For ScAl3 (Cu3Au type), the task is to find the pressure at which the lattice parameter a comes to 3.9296 Å, give or take 0.0100 Å. The runs were done with LAK in VASP. Keep in mind that we can only run the calculations at 0, 5, 10, 15 and 20 GPa, so the answer has to be one of those settings.

Starting at 0 GPa, the value is 4.0987 Å. The current result is too high, and pressure usually shortens the lattice parameters. Putting those two together, the next setting to try was 10 GPa. It gave 3.9829 Å. The last two points, joined by a straight line, hit the target at about 14.6 GPa. The nearest setting to that is 15 GPa, which comes out at 3.9344 Å. This is close enough to the target of 3.9296 Å, and the search ends after three runs.